The task is to find which of 12 crystals of space group R3m has a maximum zone-centre phonon frequency without LO shift of 383 cm⁻¹, within 70 cm⁻¹. The maximum zone-centre phonon frequency without LO shift is calculated for one candidate at a time with PBEsol in VASP.

The following table lists the mean nearest-neighbour distance for each candidate, taken from earlier calculations.

```json
[
  {"candidate": "Al7Sb2As4P", "mean nearest-neighbour distance (Å)": 2.47},
  {"candidate": "CuCSN", "mean nearest-neighbour distance (Å)": 1.47},
  {"candidate": "AuCSN", "mean nearest-neighbour distance (Å)": 1.51},
  {"candidate": "HfGeO3", "mean nearest-neighbour distance (Å)": 1.99},
  {"candidate": "CsNO3", "mean nearest-neighbour distance (Å)": 1.63},
  {"candidate": "HfVCN", "mean nearest-neighbour distance (Å)": 2.14},
  {"candidate": "In2CS", "mean nearest-neighbour distance (Å)": 2.27},
  {"candidate": "BaAsH", "mean nearest-neighbour distance (Å)": 2.00},
  {"candidate": "GaIn4As3P2", "mean nearest-neighbour distance (Å)": 2.54},
  {"candidate": "AlSiP", "mean nearest-neighbour distance (Å)": 2.33},
  {"candidate": "GaSbAs2", "mean nearest-neighbour distance (Å)": 2.52},
  {"candidate": "Al2O3", "mean nearest-neighbour distance (Å)": 1.87}
]
```

Earlier results for crystals of space group R3m show that those with a larger mean nearest-neighbour distance mostly have a lower maximum zone-centre phonon frequency without LO shift. The search uses this to choose the next candidate.

1. The first run, for In2CS, yields a maximum zone-centre phonon frequency without LO shift of 528 cm⁻¹.
2. Since the value is above the target, a crystal with a larger mean nearest-neighbour distance is chosen next. This is AlSiP, at 2.33 Å, and it gives 491 cm⁻¹.
3. With the value too high, Al7Sb2As4P follows, with a larger mean nearest-neighbour distance of 2.47 Å. It yields 426 cm⁻¹.

This crystal meets the target of 383 cm⁻¹, found after three runs.